Task: find, among 13 crystals that contain gallium, a crystal whose formation energy is -1.0359 eV/atom (tolerance 0.0400 eV/atom). Method: PBEsol, program: VASP 6.6.1, one candidate per run. The candidates, with their known mean atomic mass:

| candidate | structure | mean atomic mass (u) |
|---|---|---|
| YSc2Ga3N6 | P3m1 | 39.34 |
| GaAlN2 | Cmmm | 31.18 |
| Zr10AlGaPb6 | P-31m | 125.12 |
| AlGa3Cu4O8 | P-3m1 | 38.65 |
| SrTiGaIr | F-43m | 99.36 |
| AlGa2PN2 | I-4m2 | 37.57 |
| AlGaNi2 | Heusler | 53.52 |
| GaInSb2 | Ima2 | 107.02 |
| Al2GaInN4 | P3m1 | 36.82 |
| YAlGa4N6 | Cm | 39.90 |
| Ga2In3As5 | C2 | 85.85 |
| SrGaSnH | P3m1 | 69.27 |
| K2GaInSe4 | I-42m | 72.33 |

In earlier results for crystals that contain gallium, the mean atomic mass and the formation energy mostly rise together: a higher mean atomic mass, a higher formation energy. This trend guides the search among the candidates.

The search begins with Zr10AlGaPb6, which gives -0.4607 eV/atom. Since the value exceeds the target, we move to a lower mean atomic mass and take K2GaInSe4, whose mean atomic mass is 72.33 u. The result is -0.9007 eV/atom. Fitting a straight line to the last two results gives a mean atomic mass of roughly 56.11 u. Of those left, AlGaNi2 (53.52 u) is nearest, and its value is -0.5567 eV/atom. For AlGaNi2, the value moved away from the target. This shows that the mean atomic mass is not the only factor. We continue. To lower the result, GaAlN2 is taken next, with a lower mean atomic mass of 31.18 u. It gives -1.0187 eV/atom. This is the crystal that was looked for. The search took four runs.